Matching a target density among crystals of two elements

To identify which of 11 crystals of two elements has a density of 6.634 g/cm³ within 0.300 g/cm³, we calculate the candidates one at a time with r2SCAN in VASP 6.6.1.

The table collects the mean atomic mass of the candidates, which we know before starting.

| candidate | structure | mean atomic mass (u) |
|---|---|---|
| Nb2O5 | P2/m | 38 |
| RuGe | P2_13 | 87 |
| LaMg2 | I4_1/amd | 63 |
| Ta2S5 | I4/mmm | 75 |
| MoSe2 | rutile | 85 |
| SiC | P-3m1 | 20 |
| Ta3N5 | Imm2 | 77 |
| GeSn7 | P-43m | 113 |
| SnTe | zinc blende | 123 |
| TiW3 | Ama2 | 150 |
| GeO2 | P6_222 | 35 |

We rely on earlier results for crystals of two elements, in which a higher mean atomic mass mostly accompanies a higher density, to select among the candidates.

1. The first candidate, RuGe, gives 10.072 g/cm³.
2. The value exceeds the target, and we choose LaMg2, whose mean atomic mass is lower at 63 u. It gives 3.679 g/cm³.
3. A linear estimate from the last two points suggests a mean atomic mass near 74 u. The closest remaining candidate is Ta2S5, at 75 u, giving 3.654 g/cm³.
4. For Ta2S5, the value departs from the target instead of approaching it, so mean atomic mass only partly guides the choice. We proceed with further candidates. To bring the value up, we select MoSe2, whose mean atomic mass of 85 u is higher, and obtain 6.543 g/cm³.

With this result, the search finds the crystal that matches the target of 6.634 g/cm³.